**Strain along [001] under uniaxial stress needed for a given mean nearest-neighbour distance in MnFe2Ni8Pd (P4mm)**

The mean nearest-neighbour distance of MnFe2Ni8Pd (P4mm) is to be brought to 2.5163 Å, within 0.0004 Å, by varying the strain along [001] under uniaxial stress. Each run is a PBE calculation in VASP 6.6.1. Runs are possible only at the following settings: -0.75, 0, +0.75 and +1.5 %.

The first run, at 0 %, gives 2.5128 Å. The result so far is too low. As stretching a crystal usually moves its atoms apart, the search moves to +0.75 %, which yields 2.5164 Å. The target 2.5163 Å is met within the tolerance, and the search ends.